The biaxial strain in the (001) plane needed for a set mean nearest-neighbour distance of ScRu (CsCl type)

Runs with PBEsol in Quantum ESPRESSO 7.5 are to find the biaxial strain in the (001) plane at which the mean nearest-neighbour distance of ScRu (CsCl type) is 2.7298 Å, within 0.0020 Å. The settings are limited to -1.5, -0.75, 0, +0.75 and +1.5 %.

The first setting, -0.75 %, gives 2.7334 Å.

So far the value is too high. It is known that stretching a crystal usually moves its atoms apart, so the next run uses -1.5 % and gives 2.7256 Å. -1.5 % and -0.75 % are neighbouring settings, and the target of 2.7298 Å falls between their results, yet neither result is within tolerance. The search ends without a match. The closest result is 2.7334 Å, for -0.75 %. Linear interpolation puts the target at about -1.10 %.